Adjusting the lattice parameter a of Al4SnO8 (C2/m) by varying the share of Al replaced by Pb

To determine the share of Al replaced by Pb at which Al4SnO8 (C2/m) attains a lattice parameter a of 12.25 Å, within 0.03 Å, a series of r2SCAN calculations was carried out in the unnamed plane-wave code. Calculations are available only at 0, 8.33, 12.5 and 25 %, so the search is confined to these settings.

A first run at 12.5 % produces 12.05 Å. The result lies below the target. To find out which way to go, a further run at 8.33 % was performed, which gives 11.93 Å. From the last two runs, a linear estimate puts the target at roughly 19.4 %. The closest setting that can be used is 25 %, where the value is 12.24 Å. This lies within the tolerance, and the search ended there.